# A crystal of required density of states near the Fermi level, sought among crystals that contain tungsten

Candidates are drawn from 10 crystals that contain tungsten, and for each in turn the density of states near the Fermi level is calculated with rVV10 in VASP 6.6.1. The aim is a value of 0.68 states/eV per atom, within 0.02 states/eV per atom. The geometries were taken from an earlier relaxation with r2SCAN. For all candidates the mean atomic mass is available in advance:

| candidate | mean atomic mass (u) |
|---|---|
| NbW (Cmme) | 138.4 |
| Ta4W (I4/m) | 181.5 |
| W2GeC (P6_3/mmc) | 113.1 |
| W2MoSi5Ge (Cm) | 75.2 |
| ZrTaWN3 (P3m1) | 83.0 |
| W2Mo3 (Fmmm) | 131.1 |
| Ta3W2 (Fmmm) | 182.1 |
| Nb3W2 (Fmmm) | 129.3 |
| NbWSi2Ge2 (C2/m) | 79.7 |
| WGe2 (I4/mmm) | 109.7 |

In earlier results for crystals that contain tungsten, those with a higher mean atomic mass have mostly shown a higher density of states near the Fermi level. The search makes use of this.

Starting with W2MoSi5Ge, one obtains 0.10 states/eV per atom. The result falls short of the target. The next candidate is therefore NbW, whose mean atomic mass is higher at 138.4 u, and it yields 0.68 states/eV per atom. With the target of 0.68 states/eV per atom met within the tolerance, the search ends here, after two runs, with this crystal.